The question is which pressure brings the density of GaIn3Sb2P2 (Cmm2) to 5.556 g/cm³, within 0.020 g/cm³. Each run uses PBEsol in the unnamed code. Available settings for runs: 0, 1, 2, 3 and 4 GPa, and none in between.

Run one: 0 GPa, with 5.286 g/cm³. The value so far is too low. Since pressure raises the density, the next run uses 2 GPa, which gives 5.467 g/cm³. The last two runs, joined by a straight line, point to about 3.0 GPa. 3 GPa is the closest available and gives 5.550 g/cm³. The result lies within tolerance, and the search is complete after three runs.